Screening films with (010) faces that contain selenium for a target ionisation energy

The search covers 10 films with (010) faces that contain selenium and stops at one whose ionisation energy is 6.75 eV, within 0.07 eV. Calculations use PBE0@PBE in GPAW, one candidate per run. The crystal structures were relaxed beforehand with a different method, PBEsol. Earlier calculations give the band gap of each candidate, listed below.

| candidate | crystal structure | film | band gap (eV) |
|---|---|---|---|
| LiAsSe2(010) | Cc | 8.1 Å | 1.967 |
| Zn2SeS(010) | Cm | 5.8 Å | 4.302 |
| OsSbSe(010) | P2_1/c | 12.6 Å | 0.971 |
| ZnCdSe2(010) | Cm | 6.2 Å | 3.525 |
| BaSeO3(010) | P2_1/m | 8.5 Å | 5.804 |
| Na2CdSnSe4(010) | C2/m | 8.0 Å | 3.075 |
| Zn2Cd2TeSe3(010) | Cm | 4.2 Å | 3.967 |
| Zn4SeS3(010) | Cm | 9.6 Å | 4.331 |
| CsGaSe3(010) | P2_1/c | 19.2 Å | 3.522 |
| Ga2Se3(010) | Cc | 5.8 Å | 2.994 |

In films with (010) faces that contain selenium, the ionisation energy is mostly higher when the band gap is larger, as earlier results show. The search uses this trend to pick candidates.

Calculation of CsGaSe3(010) comes first and gives 5.33 eV. The result lies below the target. Next is BaSeO3(010), whose band gap of 5.804 eV is larger, and the calculation gives 7.36 eV. With the value too high, Zn4SeS3(010) follows, with a smaller band gap of 4.331 eV. It yields 7.17 eV. The result is too high, so the next candidate has a smaller band gap: ZnCdSe2(010), with 3.525 eV. It gives 6.80 eV. This crystal meets the target of 6.75 eV, found after four runs.